The question: which of 12 crystals that contain silicon has a minimum direct gap of 3.197 eV, within 0.200 eV? The minimum direct gap is calculated with G0W0@r2SCAN in VASP 6.6.1, for one candidate at a time. Before these calculations, each crystal structure had been relaxed with r2SCAN.

We start from the mean atomic mass, which is known for all candidates:

| candidate | structure | mean atomic mass (u) |
|---|---|---|
| TiSi2C3 | P3m1 | 23.3 |
| TiSi2GeO8 | Pm | 25.4 |
| Si2GeSn3N8 | Cm | 42.6 |
| Si3GeO8 | Cmmm | 23.7 |
| SiSn | zinc blende | 73.4 |
| Si4SnC5 | P3m1 | 29.1 |
| Si3GeO8 | Pmmm | 23.7 |
| Si3SnO8 | Cmmm | 27.6 |
| ZrSi2GeO8 | Pm | 29.0 |
| Si4Ge | C2/m | 37.0 |
| Li2SiF6 | P321 | 17.3 |
| Si4GeC5 | P3m1 | 24.5 |

We use a rule from earlier results for crystals that contain silicon. A higher mean atomic mass usually comes with a smaller minimum direct gap. This guides the choice.

The first candidate is Si3SnO8. Its minimum direct gap comes out at 6.314 eV. That is too high. So we pick a crystal with a higher mean atomic mass: Si2GeSn3N8, whose mean atomic mass is 42.6 u. It gives 2.344 eV. Drawing a straight line through the last two results suggests a mean atomic mass of about 39.4 u. Next is Si4Ge, which comes nearest with 37.0 u. It returns 1.510 eV. This goes the wrong way. Si4Ge breaks the rule of thumb, which shows that the mean atomic mass alone does not decide. The search continues. A lower mean atomic mass should bring the value up. So we try Si4SnC5, at 29.1 u. The result is 3.328 eV. So this crystal is the one sought. We stop here.